Here we want to know what biaxial strain in the (0001) plane brings the density of Al7Sb3As4 (R3m) to 3.98 g/cm³, within a tolerance of 0.01 g/cm³. Each step is a calculation with PET-OMAD-S using UPET. Keep in mind that runs can only be done at the following settings: -0.5, 0, +0.5 and +1 %.

As a first run, we take +0.5 %. This gives 3.95 g/cm³. So far the value is too low. Since stretching a crystal usually lowers its density, the next setting should lie on the side this points to, so we try 0 %. It gives 3.98 g/cm³. This result is close enough to the target of 3.98 g/cm³, and the search stops here after two runs.